This section finds the share of Te replaced by S that gives Cd2TeSe (R3m) a lattice parameter a of 4.209 Å, within 0.010 Å. All runs used PET-OMAD-S as implemented in UPET 0.3.1. Only 0, 25, 50, 75 and 100 % are available as settings for the runs.

A first calculation at 75 % yields 4.269 Å. The value is too high, and one run does not show which way to go. A run at 100 % gives 4.207 Å.

The result is close enough to 4.209 Å, so no further runs were needed. By interpolation, the value would be exactly 4.209 Å at about 99.2 %.